Silicon-doped crystals: search for a prescribed substitution energy

The aim is to identify which of 13 silicon-doped crystals has a substitution energy of 1.383 eV, within 0.080 eV. The substitution energy is calculated for one candidate at a time, using PBEsol in GPAW 26.7.0. The table below lists the previously calculated change in volume per atom for each of the candidates.

| candidate | crystal structure | defect | change in volume (%) |
|---|---|---|---|
| Ga3Sb2As | Imm2 | Si-doped, cell of 30 atoms | 0.23 |
| NbP | Imm2 | Si-doped, +0.75% biaxial strain in the (100) plane, cell of 36 atoms | 0.06 |
| Al2InAsP2 | P3m1 | Si-doped, cell of 24 atoms | 0.71 |
| Ga2Cu | P4/mmm | Si-doped, cell of 24 atoms | -0.30 |
| GaIn2Te2Se | P3m1 | Si-doped, cell of 24 atoms | -0.32 |
| BPO4 | I-4 | Si-doped, cell of 30 atoms | 2.69 |
| Li2AlInSe4 | I-4 | Si-doped, cell of 32 atoms | 0.58 |
| Na3P | P6_3/mmc | Si-doped, cell of 24 atoms | 2.65 |
| AlGa2As3 | I-4m2 | Si-doped, −1.2% biaxial strain in the (001) plane, cell of 30 atoms | -0.01 |
| Ti4AlGaC2 | P-6m2 | Si-doped, cell of 32 atoms | 3.33 |
| Ga3AlAs4 | P-4m2 | Si-doped, +1% biaxial strain in the (001) plane, cell of 32 atoms | -0.28 |
| TiO2 | P4_2/mnm | Si-doped, cell of 24 atoms | -2.95 |
| LiGaAg2 | Heusler | Si-doped, cell of 32 atoms | -0.39 |

Previous calculations on silicon-doped crystals show a tendency for the substitution energy to be higher when the change in volume per atom is larger. This tendency informs the choice of the next candidate.

Si-doped GaIn2Te2Se is taken as the first candidate. The calculated substitution energy is 0.909 eV.

The value lies below the target. The search therefore moves to Si-doped Li2AlInSe4, whose change in volume per atom of 0.58 % is larger, and obtains 2.449 eV.

From the last two results, a linear estimate indicates a change in volume per atom of approximately -0.04 %. The next candidate is therefore Si-doped AlGa2As3 (-0.01 %), with the result 1.395 eV.

This crystal meets the criterion, and no further candidates need to be examined.